### Which of the crystals that contain magnesium meets a set band gap

We search 15 crystals that contain magnesium for one with a band gap of 1.8 eV, within 0.1 eV, computing candidates one by one with WC in FLEUR MaX-R8.1. Structural relaxation was done separately, with PBEsol.

The table below lists the mean atomic mass of each candidate, which is already known.

```
candidate,mean atomic mass (u)
CaMgSO (R3m),28
LiMg2Au (Heusler),63
MgZnO2 (Cm),30
MgCdSe2 (I-42d),74
NaMg2AlSe4 (I-42m),52
Li2MgPb (P6_3/mmc),61
MgW (Cmmm),104
MgO (P6_3/mmc),20
LaMg2 (P6_3/mmc),63
MgH2 (Imma),9
MgSe (rock salt),52
SrCaMg4Sb4 (C2/m),71
MgZnO2 (P4/mmm),30
La2Mg5Cd3 (C222),74
Mg2ZnCdO4 (Pm),36
```

For crystals that contain magnesium, earlier results mostly pair a higher mean atomic mass with a smaller band gap. Candidates are picked with this in mind.

The first candidate is MgW, with a band gap of 0.0 eV.

Since the result falls short, the next pick has a lower mean atomic mass: LiMg2Au at 63 u, yielding 0.0 eV.

With the result too low, we turn to MgO, which has a lower mean atomic mass (20 u). Result: 3.3 eV.

A linear estimate based on the last two results gives a mean atomic mass of about 40 u. Of the remaining crystals, Mg2ZnCdO4 is closest at 36 u, and its result is 1.4 eV.

The value lies below the target. Next is CaMgSO, whose mean atomic mass of 28 u is lower, and it gives 2.1 eV.

Above target, so we choose a higher mean atomic mass. MgZnO2 (Cm) (30 u) gives 1.8 eV.

This crystal is the one sought, so the search ends after six runs.